We set out to find which strain along [0001] under uniaxial stress gives ZrMoN2 (P-3m1) a mean nearest-neighbour distance of 2.2164 Å, within 0.0009 Å, by calculating with PBEsol in VASP 6.6.1. Only certain settings are open to the calculations here, namely -2, -1, 0, +1 and +2 %.

We begin at -1 %, which yields 2.2024 Å. At this point the value is too low. It is well established that stretching a crystal usually moves its atoms apart, so 0 % is the sensible next step. It gives 2.2066 Å.

If the last two results are joined by a straight line, the target lies at about +2.3 %. The nearest setting available, +2 %, gives 2.2158 Å. That lies within the tolerance, and no further runs are needed.

Here, for completeness, are all the calculations in the order they were done.

| strain (%) | mean nearest-neighbour distance (Å) |
|---|---|
| -1 | 2.2024 |
| 0 | 2.2066 |
| 2 | 2.2158 |